The question was at which share of Ge replaced by Si the lattice parameter c of KNaGeAs2 (C2) comes to 6.6478 Å, within 0.0100 Å. We answered it with PBE calculations in VASP. The accessible settings are restricted to 0, 25, 50, 75 and 100 %.

At 25 %, the first calculation gave 6.5944 Å. Since one run alone gives no direction and the value was too low, a second run followed at 0 %. It yielded 6.6514 Å. This lies within the tolerance of the target value. No further runs are needed.